# Finding a crystal among crystals that contain niobium that has the wanted volume per atom

Question: which of 10 crystals that contain niobium reaches a volume per atom of 23.125 Å³, to within 0.300 Å³? Candidates are run one after another with rev-vdW-DF2 in VASP. Here is the mean atomic mass of every candidate, known beforehand:

| candidate | mean atomic mass (u) |
|---|---|
| TiNbW2Se8 (Pmm2) | 95 |
| TaNbTe2S2 (P3m1) | 99 |
| TiNbTeSe3 (P3m1) | 84 |
| NbCl3O (P4_2/mnm) | 43 |
| Nb2CuRu (P4/mmm) | 88 |
| NbW3Te8 (P-6m2) | 139 |
| Nb2Sn2SeS7 (P3m1) | 61 |
| TaNbTe3Se (P3m1) | 123 |
| NbWSe4 (C2/m) | 99 |
| NbMo3Se3S5 (P3m1) | 65 |

Earlier results for crystals that contain niobium show that those with a higher mean atomic mass mostly have a larger volume per atom. This helps decide which candidate to try next.

1. Starting with Nb2CuRu, we get 15.428 Å³.
2. That is too low, so next comes a crystal with a higher mean atomic mass: NbW3Te8, at 139 u. It gives 25.757 Å³.
3. From the last two results, a straight line suggests a mean atomic mass of roughly 126 u. We try TaNbTe3Se (123 u), the nearest remaining, and get 25.731 Å³.
4. Too high. We move to a lower mean atomic mass and try TaNbTe2S2 (99 u), which gives 23.155 Å³.

That matches the target of 23.125 Å³, so the search ends here.